The task is to find the biaxial strain in the (001) plane at which the band gap of Ba2ZrTiO6 (Fm-3m) reaches 3.676 eV, within 0.002 eV. We answer it with HSE03 calculations in the unnamed code. The crystal structures had been relaxed beforehand with a different method, PBEsol. Here the available settings are -2, -1, 0, +1 and +2 %, and results exist for no others.

We begin at +2 % and obtain 3.511 eV. We started at one end of the available settings, and the value there is too low. Only the settings on the opposite side can help, so the next run uses 0 % and yields 3.671 eV. The last step went the right way but not far enough, so the next run is at -2 %, further on. It gives 3.681 eV. Taking the last two runs as points on a straight line puts the target at roughly -1.0 %. Running at -1 %, as near to that as the settings allow, gives 3.677 eV. That is close enough to the target, and the search is complete after four runs.